To answer at which share of Ge replaced by Si the formation energy of In2Ge2O7 (Fd-3m) reaches -2.132 eV/atom within 0.030 eV/atom, runs with SevenNet-0+D3(BJ) in SevenNet are carried out. Only the settings 0, 25, 50, 75 and 100 % were available for the runs.

First, 100 % is tried, giving -2.267 eV/atom. Because the opening run already used the outermost setting and came out too low, the search could move in one direction only. The next run used 50 %, with the result -2.006 eV/atom. The last two runs, joined by a straight line, place the target at about 74 %. At 75 %, the nearest setting to that, the result is -2.138 eV/atom. The tolerance is satisfied at this point, which concludes the search.